**Finding the biaxial strain in the (100) plane that gives Fe3Co2Ni (P4/mmm) the wanted strain normal to the plane**

For Fe3Co2Ni (P4/mmm), we want the biaxial strain in the (100) plane at which its strain normal to the plane equals 1.45 % within 0.10 %. Runs with MACE-MPA-0 in MACE settle this. Calculations were possible only at -1, -0.5, +0.5 and +1 %.

Our first run is at +0.5 %, and it comes out at -0.67 %. The value so far is too low. Since a crystal that is stretched in a plane usually gets thinner across it, the next setting should lie on the side that corrects this, so we try -1 %, which gives 1.43 %. That is close enough to the target of 1.45 %, and the search stops after two runs.